The question here is at which pressure the mean nearest-neighbour distance of Ni3Pd (Fm-3m) reaches 2.5028 Å, within 0.0020 Å. We answer it with SevenNet-0 calculations in SevenNet. Only a fixed set of settings is available for runs, namely 0, 2.5, 5 and 7.5 GPa.

Starting at 7.5 GPa, we get 2.4698 Å. We know that pressure usually brings the atoms closer together. With the current value too low, that points toward 2.5 GPa, which comes out at 2.4911 Å. A linear estimate based on the last two runs lands at about -0.2 GPa. The run at the nearest setting, 0 GPa, gives 2.5025 Å. With 2.5025 Å at 0 GPa, we are within range of 2.5028 Å. The search needed three runs.